The task is to find, among 12 crystals of space group Pm-3m that contain sulfur, a crystal with a heat capacity at 300 K of 23.77 J/(K·mol of atoms), within 0.06 J/(K·mol of atoms). The heat capacity at 300 K is computed for one candidate after another, using PET-OMAD-S in UPET.

For each candidate, the mean nearest-neighbour distance is known from earlier work. We list them here.

```
candidate	mean nearest-neighbour distance (Å)
Ca4SeS3	2.8464
La4SeS3	2.9297
Sc4SeS3	2.6063
Sr3CaS4	2.9480
La4P3S	2.9771
SrPb3S4	2.9609
Sr4TeS3	3.0787
Y4SeS3	2.7599
SrCa3S4	2.8644
Y4PS3	2.7472
La4PS3	2.9285
Sr4SeS3	3.0154
```

For crystals of space group Pm-3m that contain sulfur, earlier results link the mean nearest-neighbour distance to the heat capacity at 300 K. A larger mean nearest-neighbour distance mostly comes with a higher heat capacity at 300 K. The search follows this trend. The search begins with La4PS3, which gives 24.23 J/(K·mol of atoms). The last result lies above the target. We pick Ca4SeS3, since its mean nearest-neighbour distance of 2.8464 Å is smaller. Its result is 23.78 J/(K·mol of atoms). The result agrees with the target 23.77 J/(K·mol of atoms) within the tolerance. The search ends with this crystal after two runs.